## Selecting among single layers by effective hole mass

Among 10 single layers, one is sought whose effective hole mass is 0.59 mₑ, within 0.07 mₑ. Each candidate is calculated in turn, using GLLB-SC in GPAW. These calculations start from structures relaxed with r2SCAN+D3(BJ).

The table below lists the band gap of each candidate. These values come from earlier calculations.

| candidate | band gap (eV) |
|---|---|
| MgI2 | 6.24 |
| GaTe | 2.33 |
| MgCl2 | 10.53 |
| SnSeS | 1.87 |
| Mo2TeS3 | 1.99 |
| W2MoSeS5 | 2.33 |
| Hf2TiS6 | 1.43 |
| ZrHfTiS6 | 1.69 |
| InSe | 2.76 |
| Sb4Se3S3 | 2.04 |

Earlier work on single layers gives a rule. A larger band gap mostly means a larger effective hole mass. The search follows this rule.

The first candidate is ZrHfTiS6. Its effective hole mass comes out as 0.28 mₑ. The result is too low. The next candidate is GaTe, with a larger band gap of 2.33 eV. It gives 0.36 mₑ. The value is too low. So the search moves to a larger band gap. The next candidate is MgI2 (6.24 eV), which gives 0.63 mₑ. This crystal is the one sought. The search took three runs.